The question addressed here is at which biaxial strain in the (001) plane the density of NaHO (Cmcm) reaches 2.06 g/cm³, within 0.01 g/cm³, and calculations with UPET 0.3.1 at the PET-OMat-S level are used to answer it. Calculations are available only at -3, -2, -1 and 0 %, so the answer has to be drawn from these settings.

The first run, at 0 %, gives 1.97 g/cm³. The result so far was too low, and since stretching a crystal usually lowers its density, the next run used −2 %, which gave 2.03 g/cm³. On a linear estimate the target lies at about −3.0 %, and at −3 %, the nearest setting available, one obtains 2.07 g/cm³. Since this meets the target of 2.06 g/cm³ within the tolerance, the search ended here, having required three runs in all.